The question addressed was at what biaxial strain in the (001) plane the band gap of In2SiGeO7 (Cm) would be 2.29 eV, with a tolerance of 0.01 eV. It was answered by a series of PBEsol calculations in VASP 6.6.1. Only the settings 0, +0.8, +1.6 and +2.4 % were accessible to the calculations.

At 0 %, the initial calculation yielded 2.46 eV. Because the opening run sat at an extreme of the range and its result exceeded the target, the search continued from the one side left open. Setting +1.6 % was tried next and yielded 2.30 eV. The value was within the tolerance, so the search concluded after two runs.